Here, PET-OMAD-S calculations in UPET locate the share of As replaced by P that gives Ga7Sb3As4 (R3) a bulk modulus of 62.20 GPa to within 0.40 GPa. Runs are possible at 0, 25, 50, 75 and 100 % only.

Starting at 100 %, the calculation gives 64.26 GPa. The first result, from a setting at the end of the range, lies above the target. The remaining settings all lie on one side, and the search picks 50 % from them. This run returns 60.13 GPa.

A straight line through the two latest results meets the target near 75 %. The closest available setting is 75 %, which gives 62.01 GPa. This lies within the tolerance, so the search stops here.

The runs above are summarized in the next table, in the order in which they took place.

<table>
<tr><th>share replaced (%)</th><th>bulk modulus (GPa)</th></tr>
<tr><td>100</td><td>64.26</td></tr>
<tr><td>50</td><td>60.13</td></tr>
<tr><td>75</td><td>62.01</td></tr>
</table>